## Setting the mean nearest-neighbour distance of In2AsP (P-4m2) with the strain along [001] under uniaxial stress: a worked example

Our task concerns In2AsP (P-4m2). We look for the strain along [001] under uniaxial stress at which its mean nearest-neighbour distance is 2.5883 Å, within 0.0005 Å. The calculations use SevenNet-l3i5+D3(BJ) and run in SevenNet. Keep in mind that only a few settings are available. They are -2, -1, 0, +1 and +2 %.

First we try -2 %. We obtain 2.5814 Å.

The current value is too low. Here the physics helps, since stretching a crystal usually moves its atoms apart. The next setting is therefore -1 %. It gives 2.5834 Å.

Draw a straight line through the last two runs. It reaches the target at about +1.4 %. The nearest available setting is +1 %, which gives 2.5884 Å.

We have hit the target within the tolerance. The search is over.